We want the biaxial strain in the (001) plane at which ZrHfO4 (P-4m2) has a minimum direct gap of 3.93 eV, within 0.02 eV. To find it, runs are made with LDA in VASP. The choice of settings is limited to -1.5, -0.75, 0, +0.75 and +1.5 %, and no further values can be calculated.

A first calculation at 0 % yields 4.29 eV. That is too high, and one run does not show which way to go, so a second run is made at -1.5 %. It gives 4.40 eV. The last step went the wrong way, so the next run is at +1.5 %, on the other side. It gives 3.94 eV. Since this is close enough to 3.93 eV, the search ends at this point.